Using SIESTA 5.4.2 with PBE, the search determines the biaxial strain in its plane at which the maximum zone-centre phonon frequency without LO shift of TaSe2 (single layer) equals 250 cm⁻¹, within a tolerance of 1 cm⁻¹. Runs are possible only at the following settings: -2, -1, 0, +1 and +2 %.

Starting at 0 %, the workflow obtains 247 cm⁻¹.

This is too low, and a single run does not show which way the setting should move, so a second run follows at +2 %. It gives 236 cm⁻¹.

From the last two points, a linear estimate places the target at roughly -0.5 %. The run at -1 %, the closest setting on offer, returns 254 cm⁻¹.

Because the results for the neighbouring settings -1 % and 0 % bracket the target of 250 cm⁻¹ without either lying within the tolerance, no setting is selected. The nearer one is 0 %, which gives 247 cm⁻¹. A straight line through both results meets the target at approximately -0.4 %.